# Looking through crystals of space group C2/m that contain nitrogen for a given density

We have 13 crystals of space group C2/m that contain nitrogen and want one whose density is 8.63 g/cm³, plus or minus 0.30 g/cm³. One candidate at a time, we calculate it with PBEsol in VASP.

The mean atomic mass of every candidate is known in advance, so here it is.

| candidate | mean atomic mass (u) |
|---|---|
| Sc3Al3In2N8 | 34.84 |
| Hf5TiC2N4 | 85.03 |
| ZrHfTiN3 | 59.93 |
| Ta2Ru2CN3 | 77.26 |
| TaNb2N3 | 68.13 |
| HfTi4N5 | 44.00 |
| HfTi2Nb3N6 | 53.08 |
| Ti6CN5 | 30.77 |
| Zr2Hf3N5 | 78.80 |
| Hf3CN2 | 95.92 |
| La5SbN4 | 87.23 |
| WMoN2 | 76.95 |
| Sc6GaInN8 | 35.40 |

The choice is guided by earlier results for crystals of space group C2/m that contain nitrogen, in which a higher mean atomic mass mostly came with a higher density.

First we calculate WMoN2. The result is 12.93 g/cm³. Too high. We go to a lower mean atomic mass and take HfTi4N5, whose mean atomic mass is 44.00 u. That gives 7.48 g/cm³. The linear estimate says a mean atomic mass of about 50.95 u. The best match left is HfTi2Nb3N6, with 53.08 u, and it comes out at 8.58 g/cm³. So this crystal is the match, and the search ends after three runs.